Our goal here is a density of states near the Fermi level of 0.385 states/eV per atom for LaAsP2 (C2/m), within 0.005 states/eV per atom. We vary the biaxial strain in the (010) plane and calculate each setting with r2SCAN in VASP 6.6.1. The settings we can actually compute are -3, -1.5, 0, +1.5 and +3 %, and that is the full list.

The first run, at 0 %, gives 0.407 states/eV per atom. That lands above the target. To see which way to go, we run a second time at −1.5 % and get 0.382 states/eV per atom. This one lands close enough to 0.385 states/eV per atom, inside the tolerance, and the search ends.